Among 8 films with (100) faces, we search for one whose ionisation energy is 5.126 eV within 0.030 eV. The candidates are calculated one by one with rev-vdW-DF2, using CP2K. The crystal structures had been relaxed with r2SCAN before these calculations.

The candidates and their band gap, as known from earlier calculations, are these:

```
candidate        crystal structure    film  band gap (eV)
Sn4PbTe4Se(100)             I4/mmm   4.4 Å           0.97
Al4GaSb5(100)                 Imm2   8.7 Å           0.78
Ag2HgSiTe4(100)              I-42m   6.3 Å           1.03
AlInTl2Se4(100)              I-42m   8.0 Å           0.99
In3As2P(100)                 I-4m2   8.5 Å           0.87
ZrSe2(100)                  Pca2_1  10.0 Å           0.87
SrAgSF(100)                 P4/nmm   4.0 Å           1.15
BaMgSi(100)                 P4/nmm   4.6 Å           0.25
```

For films with (100) faces, earlier calculations show that the ionisation energy is mostly higher where the band gap is larger. We made use of this trend when choosing candidates. Our first candidate, ZrSe2(100), gives an ionisation energy of 4.426 eV. The last result falls short, so we go to Ag2HgSiTe4(100), where the band gap is larger (1.03 eV). The calculation gives 5.112 eV. This crystal therefore meets the requirement, which completes the search after two runs.